A wanted maximum zone-centre phonon frequency without LO shift for SiGeO4 (Cmmm): finding the right strain along [010] under uniaxial stress

In this example, the strain along [010] under uniaxial stress is sought at which the maximum zone-centre phonon frequency without LO shift of SiGeO4 (Cmmm) reaches 870 cm⁻¹, within 1 cm⁻¹. The question is answered by calculations with PET-MAD-S 1.6 in UPET 0.3.1. The choice of settings is limited, since a run can be set up only at 0, +1, +2 and +3 %.

At 0 %, the first run gives 888 cm⁻¹. The first run was made at an end of the range, and the value obtained was too high. Only the settings on one side therefore remain, so +2 % is tried next. It gives 870 cm⁻¹. The required accuracy has been reached, and the search is finished with two runs.